### How pressure controls the volume per atom of Ni6Si2Ge (P-6)

We look for the pressure that gives Ni6Si2Ge (P-6) a volume per atom of 10.1 Å³, to within 0.1 Å³. Each run is a PBEsol calculation in VASP. Only a limited set of settings is available. It consists of 0, 5, 10, 15 and 20 GPa.

At 0 GPa, the first run gives 11.0 Å³. Our value is too high. Because pressure lowers the volume per atom, the search moves toward 10 GPa. That run gives 10.5 Å³. The linear estimate from the last two runs is 18.0 GPa. Nearest to that is 20 GPa, which gives 10.1 Å³. It meets the tolerance. In total the search took three runs.